## Which of the crystals of space group I-4 has the formation energy I am after

I am searching 10 crystals of space group I-4 for a formation energy of -0.4813 eV/atom, within 0.0500 eV/atom, calculating one candidate at a time with MACE-MPA-0 in MACE 0.3.16.

Earlier calculations give the following volumes per atom for the candidates:

| candidate | volume per atom (Å³) |
|---|---|
| TlGe2AsN4 | 14.3 |
| VCrS4 | 24.0 |
| AlPSe4 | 28.1 |
| MgAg2SiSe4 | 25.9 |
| BeTeO4 | 14.8 |
| HfSi4GeN8 | 11.0 |
| SiGeS4 | 24.3 |
| BaSrHfTiO6 | 13.6 |
| AlPS4 | 23.4 |
| BaRuSnPbO6 | 13.8 |

Previous results for crystals of space group I-4 link a larger volume per atom with a higher formation energy in most cases, and I choose the next candidate with that in mind.

For BeTeO4, the first candidate, the result is -1.5513 eV/atom. To bring the value up I chose AlPS4, whose volume per atom of 23.4 Å³ is larger. Its result is -0.5550 eV/atom. Linear estimate: volume per atom about 24.0 Å³. Nearest remaining: VCrS4, 24.0 Å³. Result: -0.4872 eV/atom. Close enough to -0.4813 eV/atom. This is the one.